This search covers 13 crystals that contain sulfur. The target is a volume per atom of 17.6 Å³, within 0.6 Å³, and each candidate gets its own PBEsol run in the unnamed plane-wave code.

The table lists the known mean atomic mass of every candidate.

| candidate | mean atomic mass (u) |
|---|---|
| NaInS2 (R-3m) | 50.5 |
| Fe3S4 (F-43m) | 42.3 |
| HfWS4 (Imma) | 81.8 |
| Cd4HgS5 (Imm2) | 81.1 |
| Cd2TeS (P-4m2) | 96.1 |
| CrAg6GeS8 (Pm) | 64.3 |
| InSbS2 (P-6m2) | 75.2 |
| Pb4Se3S5 (Cm) | 102.2 |
| Zn5TeSeS3 (R3m) | 63.0 |
| NbS (NiAs type) | 62.5 |
| Zn4Cd8Te4Se5S3 (P1) | 90.1 |
| Ga4Te2Se3S (Cm) | 80.3 |
| Pb4TeSe2S (P4mm) | 143.3 |

We use a trend from earlier results for crystals that contain sulfur: where the mean atomic mass is higher, the volume per atom is mostly larger.

1. The first candidate is Cd4HgS5. Its volume per atom comes out as 24.8 Å³.
2. Since the result is too high, the next candidate has a lower mean atomic mass: Fe3S4, at 42.3 u, giving 14.1 Å³.
3. A line through the last two points suggests a mean atomic mass of roughly 55.0 u. Among those left, NaInS2 is closest at 50.5 u and gives 20.7 Å³.

Across three runs, the search did not reach its goal. The data and the guiding rule place the wanted mean atomic mass between 42.3 u and 50.5 u. There is no untried candidate in that interval. The nearest value was 20.7 Å³, for NaInS2.